At which strain along [100] under uniaxial stress does the minimum direct gap of WMoO6 (P2_1) come to 1.226 eV, within 0.004 eV? Calculations with PBEsol in VASP 6.6.1 give the answer. Calculations are available only at the following settings: 0, +1, +2 and +3 %.

A first calculation at 0 % yields 1.248 eV. With the first run at the edge of the range and its value too high, there is just one direction left. We continue with +1 % and obtain 1.224 eV. This is within the tolerance, so the search stops here. Interpolation between the runs places an exact 1.226 eV at about +0.92 %.